Screening films with (001) faces that contain selenium by electron affinity

The search covers 11 films with (001) faces that contain selenium and seeks an electron affinity of 3.4 eV, within 0.1 eV, using PBE in GPAW for one candidate after another. Earlier calculations provide the band gap of every candidate. The table shows these values.

```json
[
  {"candidate": "KSbSe2(001)", "crystal structure": "P2/c", "film": "18.8 Å", "band gap (eV)": 1.093},
  {"candidate": "ZrGeSeO3(001)", "crystal structure": "–", "film": "11 Å, Se at the surface", "band gap (eV)": 0.300},
  {"candidate": "Mg3Si3Se2O7(001)", "crystal structure": "–", "film": "7 Å, Se at the surface", "band gap (eV)": 1.038},
  {"candidate": "SnSe2(001)", "crystal structure": "Fd-3m", "film": "5.5 Å", "band gap (eV)": 0.653},
  {"candidate": "Bi2Se3(001)", "crystal structure": "Pnma", "film": "5.7 Å", "band gap (eV)": 0.756},
  {"candidate": "NaBiSe2(001)", "crystal structure": "Fd-3m", "film": "12.1 Å", "band gap (eV)": 1.465},
  {"candidate": "BaSe(001)", "crystal structure": "rock salt", "film": "16.7 Å", "band gap (eV)": 1.907},
  {"candidate": "Ti3Se2O4(001)", "crystal structure": "–", "film": "7 Å, Se at the surface", "band gap (eV)": 0.652},
  {"candidate": "Hf5Se2O8(001)", "crystal structure": "–", "film": "13 Å, Se at the surface", "band gap (eV)": 2.174},
  {"candidate": "Zr3Ti3Se4O8(001)", "crystal structure": "–", "film": "8 Å, Se at the surface", "band gap (eV)": 1.017},
  {"candidate": "CdSe2(001)", "crystal structure": "Pa-3", "film": "13.5 Å", "band gap (eV)": 0.616}
]
```

Earlier results for films with (001) faces that contain selenium show that those with a larger band gap mostly have a smaller electron affinity. This guides the choice of candidates.

The search starts with SnSe2(001), whose electron affinity comes out at 4.9 eV. Since the value lies above the target, the search picks NaBiSe2(001), whose band gap of 1.465 eV is larger. It gives 3.4 eV. The crystal therefore fits the target, which ends the search.